Sought is the share of Na replaced by Li that brings the lattice parameter b of NaNO2 (Imm2) to 5.2285 Å, to within 0.0200 Å, as calculated with PBE in VASP. Runs can be done only at 0, 33.3, 66.7 and 100 %.

The first run, at 100 %, gives 5.1441 Å.

Result of the first run: too low, at an extreme setting. That leaves the settings on one side only. Next: 66.7 %, which gives 5.2164 Å. That result is close enough to the target of 5.2285 Å, and the search stops after two runs.